We want to know the pressure at which Al3InN4 (Pm-3m) has a lattice parameter a of 4.1764 Å, to within 0.0030 Å. The runs below were done with LDA in Quantum ESPRESSO. Calculations are available only at the following settings: 0, 3, 6 and 9 GPa.

We start at 0 GPa, which gives 4.2183 Å.

At this point the result is too high. It is known that pressure usually shortens the lattice parameters. The search therefore continues with 3 GPa, and the value becomes 4.2017 Å.

The value moved toward the target, though not far enough. A run further on, at 6 GPa, gives 4.1860 Å.

The last two runs, joined by a straight line, point to about 7.8 GPa. The nearest available setting is 9 GPa. It gives 4.1710 Å.

For the settings available, 4.1764 Å cannot be hit. It lies between the results of the neighbouring settings 6 GPa and 9 GPa, and neither is within the tolerance. The nearest result is 4.1710 Å, from 9 GPa. Drawing a straight line between the two gives about 7.9 GPa for the target.